**Ag (fcc): setting the volume per atom by means of pressure**

The question addressed here is which pressure gives Ag (fcc) a volume per atom of 17.56 Å³, with a tolerance of 0.06 Å³. The answer is obtained from MACE-MPA-0 calculations in MACE 0.3.16. Calculations are available only at the following settings: 0, 2.5, 5 and 7.5 GPa.

At 7.5 GPa, the starting point, the calculation returns 16.76 Å³.

With the value too low, the relation that pressure lowers the volume per atom determines the side on which to continue. The run at 5 GPa returns 17.11 Å³.

Fitting a straight line to the two most recent runs gives an estimate of about 1.8 GPa. The nearest setting that can be used is 2.5 GPa, where the result is 17.52 Å³.

The result at 2.5 GPa, 17.52 Å³, lies within the tolerance, and the search ends after three runs.